**Screening crystals that contain chlorine by density**

Among 12 crystals that contain chlorine, we want the one that reaches a density of 3.140 g/cm³, within 0.030 g/cm³. We compute the density with PBEsol in GPAW 26.7.0, one crystal after another. We start with what we have, the mean atomic mass of every candidate:

| candidate | structure | mean atomic mass (u) |
|---|---|---|
| MnH4BrClO2 | Cm | 22.92 |
| Cs3GaCl6 | Fm-3m | 68.12 |
| AlCuCl4 | Cmmm | 38.72 |
| CsRbPdCl6 | F-43m | 59.72 |
| Cs2CdSnCl6 | P4/mmm | 70.96 |
| Rb2ScTlCl6 | Fm-3m | 63.30 |
| CsRbCl2 | P-3m1 | 72.32 |
| Cs2CrCl4 | I4/mmm | 65.66 |
| Cs2ZrCl6 | Fm-3m | 63.30 |
| Cs2SnI3Cl3 | R3m | 96.84 |
| Cs2SiCl6 | Fm-3m | 56.29 |
| Y2PCl3 | P4/mmm | 52.52 |

For crystals that contain chlorine, earlier results tell us something useful: when the mean atomic mass is higher, the density is mostly higher too. So we let the mean atomic mass steer the search. We try Cs2ZrCl6 first and find 3.432 g/cm³. The result is above the target, so we go for a lower mean atomic mass. With Y2PCl3, at 52.52 u, we get 3.356 g/cm³. Too high. We move to a lower mean atomic mass and take AlCuCl4, whose mean atomic mass is 38.72 u. It gives 3.131 g/cm³. So this is the crystal we are looking for, and we stop after three runs.